To find the share of Se replaced by S at which Al2TeSe (single layer) has a mean nearest-neighbour distance of 2.5008 Å (within 0.0020 Å), I did a series of r2SCAN runs with VASP 6.6.1. Bear in mind that the only settings available for runs are 0, 25, 50, 75 and 100 %.

To begin with I did a run at 0 % and got 2.5526 Å. The first run used a setting at one end of the range, and its result was too high. That leaves only the settings on one side, so I tried 50 % next, which gave 2.5047 Å.

That was the right direction but not far enough. Continuing to 100 % gave 2.4939 Å. A straight line through the last two runs reaches the target at about 68 %. The nearest available setting is 75 %, which gave 2.4994 Å. That falls within the tolerance, so no further runs were needed.